For NiS (NiAs type), the pressure is varied until the basal-plane Drude plasma energy is 4.053 eV within 0.004 eV. Each run is a PBEsol calculation in the unnamed plane-wave code. Calculations are available at 0, 5, 10 and 15 GPa and at no other settings.

The first run, at 0 GPa, gives 4.042 eV.

Since the first run was at the end of the range and already came out too low, the search can move in one direction only. 10 GPa gives 4.096 eV.

Target bracketed by 0 GPa and 10 GPa. Next run at 5 GPa, between them: 4.052 eV.

This is within the tolerance, so the search ends.

An interpolation between runs puts exactly 4.053 eV at about 5.11 GPa.